Here the question is at what pressure the density of Cu5AuSn6 (P-3m1) comes to 8.74 g/cm³ within 0.04 g/cm³, and it is answered by SevenNet-l3i5 calculations run in SevenNet. Runs are restricted to 0, 2, 4 and 8 GPa.

A value of 8.90 g/cm³ is obtained in the first run, at 4 GPa.
The value obtained so far is too high. Since pressure raises the density, the next run uses 2 GPa, which gives 8.71 g/cm³.
That is close enough to 8.74 g/cm³, and the search concludes after two runs.